Search over the thickness of a hydrogen-capped film with (11-20) faces for Ge (P6_3/mmc), target band gap 0.7 eV, tolerance 0.1 eV. Method SCAN, program VASP. Structures: relaxed with PBE before these calculations. Available settings for the runs: 4.1, 8.1, 12.2 and 16.2 Å. No other values can be run.

At 4.1 Å the first run gives 2.9 eV. The starting setting was the end of the available range, and its value was too high. The search can move in one direction only. Next: 12.2 Å, giving 1.0 eV. Right direction, too short a step. Run at 16.2 Å: 0.7 eV. That meets the target 0.7 eV within tolerance. Search stopped after three runs.